Our aim is to tune the biaxial strain in the (001) plane until the in-plane stress of Mn3Al (I4/mmm) equals −2.6 GPa within 0.2 GPa, with every step computed using PBEsol in Quantum ESPRESSO 7.5. A run is possible at each of -2, -1, +1 and +2 %, and these are the only settings we can use.

The first run, at +2 %, gives 2.2 GPa. The result up to this point is too high. It is known that more stretching needs more tensile stress, so the setting has to be shifted accordingly, and with −1 % the calculation gives −1.3 GPa. From the last two points, a straight line hits the target at about −2.1 %. Running at −2 %, as close as the settings allow, yields −2.6 GPa. The result is close enough to the target value of −2.6 GPa to fall within the tolerance, and the search is complete after three runs.